Adjusting the biaxial strain in the (010) plane to reach a set in-plane stress in TiNbO4 (Pnc2)

At which biaxial strain in the (010) plane does the in-plane stress of TiNbO4 (Pnc2) come to 2.6 GPa, within 0.3 GPa? This was determined from PBEsol calculations performed in VASP 6.6.1. Runs are available at -1, -0.5, +0.5 and +1 % and at no other settings.

The search started at −1 %, where the value obtained was −2.5 GPa. The value obtained so far was too low. Since more stretching needs more tensile stress, the next run used −0.5 %, which gave −1.3 GPa.

A linear estimate based on the last two runs places the target near +1.13 %. We therefore calculated at +1 %, the closest available setting, and obtained 2.6 GPa. The result is within the tolerance, and no further runs were needed. In total the search took three runs.